**Finding the biaxial strain in the (001) plane that gives Sr2ZrO4 (I4/mmm) a target density**

This section finds the biaxial strain in the (001) plane that gives Sr2ZrO4 (I4/mmm) a density of 5.38 g/cm³. The tolerance is 0.02 g/cm³. r2SCAN calculations in VASP are used. The available settings are -4.5, -3, -1.5 and 0 %. No other settings can be run.

The first run, at -1.5 %, gives 5.16 g/cm³. The current result is too low. It is known that stretching a crystal usually lowers its density. This points to -3 %, which gives 5.27 g/cm³. Drawing a straight line through the last two results gives about -4.5 %. At -4.5 %, the nearest setting, the result is 5.38 g/cm³. That is close enough to 5.38 g/cm³. No further runs are needed.